We look for the pressure that brings the lattice parameter a of MnNi (CsCl type) to 2.8833 Å, to within 0.0050 Å, with CHGNet 0.3.0 calculations run in the chgnet package. Calculations are limited to the settings 0, 5, 10 and 15 GPa.

The run at 0 GPa comes first and returns 2.9158 Å. So far the result is too high, and pressure usually shortens the lattice parameters. The search therefore moves to 5 GPa and obtains 2.8840 Å. This meets the target: at 5 GPa the value is 2.8840 Å.